The question is which of 11 crystals of space group P-3m1 has a bulk modulus of 69.51 GPa, within 9.00 GPa. To answer it, the bulk modulus is calculated with PET-OMat-S in UPET, one candidate after the other. The table lists the mean nearest-neighbour distance of each candidate, taken from earlier calculations.

```
candidate   mean nearest-neighbour distance (Å)
CrNiAs2                                   2.456
MnNiP2                                    2.322
Ag2Pb3                                    3.070
Sc5RuN6                                   2.225
In2CuAuSn4                                2.826
NbMo2                                     2.769
Y2O3                                      2.280
ZrTi2WN4                                  2.174
Mg4CdCoO6                                 2.154
HfTiNbN3                                  2.189
Al2PdSi2                                  2.495
```

Earlier results for crystals of space group P-3m1 show that those with a larger mean nearest-neighbour distance mostly have a lower bulk modulus. This guides the choice of candidates. First in line is ZrTi2WN4, with a calculated value of 264.38 GPa. Too high. A larger mean nearest-neighbour distance should help, so In2CuAuSn4 (2.826 Å) comes next and yields 31.95 GPa. A linear estimate from the last two results places the target near a mean nearest-neighbour distance of 2.721 Å. The closest remaining candidate is NbMo2 (2.769 Å), which yields 225.79 GPa. The search ends here without a match. From the results so far and the rule that guided the search, the wanted crystal should have a mean nearest-neighbour distance between 2.769 Å and 2.826 Å, but none of the untried candidates falls in that range. The closest result came from In2CuAuSn4, at 31.95 GPa.